The task is to find a crystal among 14 crystals that contain lutetium whose shear modulus is 50.9 GPa. A deviation of 3.0 GPa is allowed. We calculate one candidate after another with MACE-MPA-0 in MACE.

Earlier calculations give the mean nearest-neighbour distance of every candidate. These values are listed below.

```
candidate      structure  mean nearest-neighbour distance (Å)
LuAlSe3             C2/m                               2.5833
LuIn2N3             Immm                               2.3423
Lu2CoRu5B4          Cmmm                               2.2853
LaLuS3              C2/m                               2.7155
Lu4ScAl2GaO12         R3                               2.0144
KLuTe2              R-3m                               3.1749
Lu2CoRuC2           Pmmm                               2.0328
LuYO3               P3m1                               2.2505
Eu3LuCd2Hg2        P-4m2                               3.3032
LuV2BiO8             I-4                               1.8624
RbLuSO               R3m                               2.5971
La2LuTaO7           Cmmm                               2.1603
LuSc2AlO6             R3                               2.0071
Lu2ScAlO6           C2/m                               1.9895
```

We know something about crystals that contain lutetium from earlier results. When their mean nearest-neighbour distance rises, their shear modulus mostly falls. So a candidate with a larger mean nearest-neighbour distance likely has a lower shear modulus.

1. First comes Lu2ScAlO6. The calculated shear modulus is 38.4 GPa.
2. We are below the target. Next is LuV2BiO8, with a smaller mean nearest-neighbour distance of 1.8624 Å. Its result is 52.3 GPa.

This is the crystal we were looking for. The search stops here.